This search concerns TiAlCoMo (Pmmm). We want the biaxial strain in the (010) plane at which its mean nearest-neighbour distance is 2.5708 Å, within 0.0020 Å. All runs use PET-OMat-S in UPET 0.3.1. The available settings are -3, -1.5, 0, +1.5 and +3 %. No other values can be used.

The first run is at 0 %. It gives 2.5841 Å. The value is too high. We do not yet know the direction. A second run at -1.5 % gives 2.5933 Å. From the last two runs, a straight line points to about +2.2 %. We use +1.5 %, the nearest available setting. The result is 2.5764 Å. A straight line through the last two runs reaches the target at about +2.5 %. The nearest available setting is +3 %. It gives 2.5709 Å. The result is within the tolerance. The search is done.